# Following the volume per atom of YCuO2 (P6_3/mmc) as the biaxial strain in the (0001) plane changes, up to the target value

The question here is at which biaxial strain in the (0001) plane the volume per atom of YCuO2 (P6_3/mmc) reaches 14.939 Å³, within 0.020 Å³, and we answer it with PBEsol calculations in the unnamed plane-wave code. We're limited here, because the only settings available for a run are -1, -0.5, 0, +0.5 and +1 %.

Our opening run at 0 % yields 15.049 Å³.

The value so far is too high, and since stretching a crystal usually gives it more volume, the next setting to try is −0.5 %, which gives 14.948 Å³. This lands close enough to 14.939 Å³, so we are done after two runs.